Calculations with LDA, performed in GPAW, are used to locate the strain along [100] under uniaxial stress at which SiGe2Sn (Cm) has a density of 5.08 g/cm³, within 0.01 g/cm³. Calculations are available only at the following settings: -1, 0, +1 and +2 %.

The first run, at 0 %, gives 5.05 g/cm³.
It is well established that stretching a crystal usually lowers its density. As the current result was too low, the setting -1 % was the sensible next choice, and it returned 5.08 g/cm³.
With this result inside the tolerance, the search is complete after two runs.